To find which of 10 tantalum-doped crystals that contain nitrogen reaches a change in volume per atom of 1.38 % within 0.08 %, candidates are calculated in turn with PET-OMat-S in UPET. Earlier calculations provide the distance to the site's neighbours for every candidate. These values are collected in the following table.

| candidate | crystal structure | defect | mean distance to neighbours (Å) |
|---|---|---|---|
| W3Mo2N5 | Cm | Ta-doped, cell of 30 atoms | 2.2047 |
| Hf2TiNbN4 | P2/m | Ta-doped, cell of 32 atoms | 2.2039 |
| NbN | WC type | Ta-doped, cell of 36 atoms | 2.2284 |
| WN | WC type | Ta-doped, cell of 36 atoms | 2.2165 |
| Hf2Ti3C2N3 | R3m | Ta-doped, cell of 40 atoms | 2.2253 |
| NbCrN | P4/nmm | Ta-doped, cell of 24 atoms | 2.1760 |
| TiCrN2 | R-3m | Ta-doped, cell of 28 atoms | 2.1174 |
| VMoN2 | P-6m2 | Ta-doped, cell of 36 atoms | 2.1493 |
| Zr2Hf3N5 | R-3m | Ta-doped, cell of 30 atoms | 2.2540 |
| NbVN2 | Pmm2 | Ta-doped, cell of 32 atoms | 2.1764 |

The search is guided by a trend seen in earlier results for tantalum-doped crystals that contain nitrogen, where a larger distance to the site's neighbours mostly comes with a smaller change in volume per atom.

The first candidate is Ta-doped Hf2TiNbN4, and its change in volume per atom comes out as -0.48 %. The value is below the target. The next candidate therefore has a smaller distance to the site's neighbours: Ta-doped VMoN2, at 2.1493 Å, gives 1.40 %. This crystal is therefore the one that was looked for, and the search ends here.